The target is a formation energy of -2.468 eV/atom within 0.100 eV/atom. Candidates are 13 crystals of space group Immm, calculated successively with r2SCAN in VASP.

Earlier calculations give the volume per atom of each candidate:

```
candidate,volume per atom (Å³)
NbMo3SiC3,11.9
NiRu2,12.6
Ti3V2N5,9.2
ZrHf4C5,12.6
HfTiSi2O8,9.6
Zr3V2N5,11.2
W3SiO8,10.2
BaS2,30.6
YCr2B6,9.1
Sr3Al2Si2,28.0
NbVSn2O8,11.7
Si3SnO8,8.9
Hf3V2N5,10.8
```

Guided by earlier results, in which crystals of space group Immm with a larger volume per atom mostly show a higher formation energy, the search proceeds accordingly. W3SiO8 is tried first, with a formation energy of -2.176 eV/atom. To lower the result, the next candidate has a smaller volume per atom: Si3SnO8 at 8.9 Å³, yielding -2.533 eV/atom. This crystal is the one sought, and the search ends.